# Choosing the shear strain between [010] and [001] that gives Ga2TeSeS (Cc) a target band gap

The band gap of Ga2TeSeS (Cc) is to be brought to 1.671 eV, within 0.004 eV, by choosing the shear strain between [010] and [001]. Calculations use PBEsol in GPAW 26.7.0. Only the settings 0, +1.5, +3 and +4.5 % are available for calculation.

The first run, at 0 %, gives 1.716 eV.

A value that is too high at the end of the range leaves only one direction open. This was the case for the first run. The next run used +3 %. The calculation gave 1.669 eV.

This is within the tolerance. The search is complete.